At what strain along [010] under uniaxial stress does the uniaxial stress of Ge2N2O (Imm2) reach 3.096 GPa, to within 0.400 GPa? This question is addressed here by calculations with PBE in Quantum ESPRESSO. The set of settings at which calculations were possible is limited to -3, -1.5, +1.5 and +3 %.

Calculated at -1.5 %, the value is -2.196 GPa. The search has so far produced a value that is too low. As more stretching needs more tensile stress, the next run is made at +3 %, which returns 4.381 GPa. A linear estimate from the last two runs places the target near +2.1 %. The closest setting that can be used is +1.5 %, and there the value is 2.189 GPa. The search ends without a suitable setting. Although 3.096 GPa lies between the results for +1.5 % and +3 %, which are adjacent among the available settings, both fall outside the tolerance. Of these, +1.5 % comes closest, giving 2.189 GPa, and a straight line between the two results would reach the target near +2.1 %.